The question addressed is which pressure gives TiTaAl2 (Pmmm) a mean nearest-neighbour distance of 2.8032 Å to within 0.0020 Å. The answer comes from a series of r2SCAN+rVV10 calculations in VASP. Runs are possible only at the following settings: 0, 1.5, 3 and 6 GPa.

A first calculation at 3 GPa yields 2.7842 Å.

The value obtained so far is too low. Because pressure usually brings the atoms closer together, the search moves to 0 GPa, which gives 2.8045 Å. The result is within the tolerance, so the workflow accepts it and stops the search.